Which of 11 crystals that contain copper has a formation energy of -1.522 eV/atom, within 0.070 eV/atom? We compute the formation energy one candidate at a time with SevenNet-l3i5 in SevenNet.

Each candidate's mean nearest-neighbour distance, from earlier calculations:

```
candidate   structure  mean nearest-neighbour distance (Å)
Cu4AgIr            Pm                               2.5780
CuBiO2           P4mm                               2.1234
ScIn2Cu3O6       C2/m                               1.9287
YCu2SiGe         I4mm                               2.5176
FeCu2SnSe4      I-42m                               2.4500
Mg2Cu3Au         R-3m                               2.6592
CsCu3O2         P-3m1                               2.1234
GaInCu2Se4        I-4                               2.4664
CuSbF4           Cmmm                               2.1458
Cu5Sn3          P-6m2                               2.6015
Cu2AuSn         F-43m                               2.7795
```

Following earlier results for crystals that contain copper, in which a larger mean nearest-neighbour distance mostly came with a higher formation energy, the choice is made accordingly.

Starting with Cu5Sn3, the formation energy comes out as 0.110 eV/atom. Above the target, hence ScIn2Cu3O6 next, whose mean nearest-neighbour distance of 1.9287 Å is smaller. Result: -1.551 eV/atom. The target, -1.522 eV/atom, is met within tolerance, so the search ends with this crystal after two runs.